Task: which of 15 crystals of space group R-3m has an elastic constant C44 of 162 GPa, within 6 GPa? We calculate the elastic constant C44 with PET-OMat-S in UPET 0.3.1, one candidate at a time. Here is the volume per atom for each candidate, taken from earlier calculations.

| candidate | volume per atom (Å³) |
|---|---|
| ZnPdO2 | 12.0 |
| PbSnS2 | 26.0 |
| MnGa2Pt4Re | 15.4 |
| Zr2Hf2CN3 | 12.2 |
| LaScH4 | 12.0 |
| TaNbCo4 | 12.6 |
| Ru3W2 | 14.8 |
| Ti4VC5 | 9.9 |
| Nb3V2N5 | 10.2 |
| LaSm | 35.4 |
| VGeN2 | 10.3 |
| Al2Ni5Pt | 12.0 |
| Sn8Te4SeS3 | 29.1 |
| Na6SeC | 27.6 |
| FeCo2Pt4 | 14.0 |

We use a trend from earlier results. In crystals of space group R-3m, a larger volume per atom usually comes with a lower elastic constant C44.

We start with TaNbCo4. Its elastic constant C44 comes out as 107 GPa.

The result is too low. Next comes a crystal with a smaller volume per atom. We take Ti4VC5 (9.9 Å³) and get 182 GPa.

A linear estimate from the last two results gives a volume per atom of about 10.6 Å³. Among the crystals left, VGeN2 is nearest, at 10.3 Å³. It gives 90 GPa.

The result is too low, so we go to a smaller volume per atom. The next candidate is Nb3V2N5 (volume per atom 10.2 Å³). We get 160 GPa.

This is the crystal we were looking for.